Crystals of four elements: selection by transverse speed of sound

Target: transverse speed of sound of 3.99 km/s, tolerance 0.10 km/s, among 13 crystals of four elements. Transverse speed of sound is computed per candidate, using PET-MAD-S 1.6 in UPET. Volume per atom of the candidates, from earlier calculations:

| candidate | structure | volume per atom (Å³) |
|---|---|---|
| Cd4Te2SeS | P3m1 | 30.947 |
| CaZn2AsP | P2/m | 21.585 |
| ZnSiAsP | R3m | 20.400 |
| Pb4Te2SeS | C2/m | 31.548 |
| PdPtIr2Si4 | Pm | 14.530 |
| Ti4MoC2N3 | R3m | 9.873 |
| Al5In2Sb6As | Cm | 29.875 |
| MgPbTeSe | R3m | 27.758 |
| NaTlGeF6 | F-43m | 15.706 |
| TaNbBiAs | Cm | 20.033 |
| In3Au7Sn2Bi3 | P3m1 | 24.514 |
| ZnSnAsP | I2_12_12_1 | 23.947 |
| Cu2GeSe2S | Imm2 | 20.487 |

Among crystals of four elements, earlier results link a larger volume per atom to a lower transverse speed of sound in most cases. The search uses this to pick the next candidate.

Starting with NaTlGeF6, the transverse speed of sound comes out as 1.84 km/s. The result is below target, so Ti4MoC2N3, with a smaller volume per atom of 9.873 Å³, is next. It gives 4.90 km/s. Result too high. Next candidate PdPtIr2Si4, volume per atom 14.530 Å³, larger than before. Result 2.98 km/s. Search closed without a match. From the results so far and the selection rule, the wanted crystal should have a volume per atom between 9.873 Å³ and 14.530 Å³, but none of the untried candidates falls in that range. Closest result: 4.90 km/s for Ti4MoC2N3.